Which of 13 crystals that contain titanium has a formation energy of -0.92 eV/atom, to within 0.10 eV/atom? The formation energy is calculated for one candidate after another with LDA in SIESTA.

Listed here is mean nearest-neighbour distance for the candidates, as found in earlier calculations.

```
candidate          structure  mean nearest-neighbour distance (Å)
HfTiB2                P2_1/m                                2.114
Zr2TiWSi4                 Pm                                2.505
TiTaC2                  P2/m                                2.151
TiBiO3      cubic perovskite                                2.113
Ti3NiSi4                  Pm                                2.412
TiNb3O8                 Immm                                1.985
Hf2TiVO8                Imm2                                1.933
Ti2NbVO8                C2/m                                1.944
TiN                rock salt                                2.092
Ti3V3Al2C4             P-3m1                                2.145
TiMoN                   P3m1                                2.058
MgTiGaIr               F-43m                                2.657
TiVCN                    R3m                                2.060
```

Earlier results for crystals that contain titanium show that those with a larger mean nearest-neighbour distance mostly have a higher formation energy. This guides the choice among the candidates.

The first candidate is MgTiGaIr, with a formation energy of -0.60 eV/atom. Since the result is above the target, Zr2TiWSi4 is chosen next for its smaller mean nearest-neighbour distance of 2.505 Å. Its result is -0.70 eV/atom. Joining the last two results by a straight line gives a mean nearest-neighbour distance of about 2.171 Å. TiTaC2, with 2.151 Å, is nearest among those left and yields -0.92 eV/atom. The search is complete after three runs, since this crystal meets the target.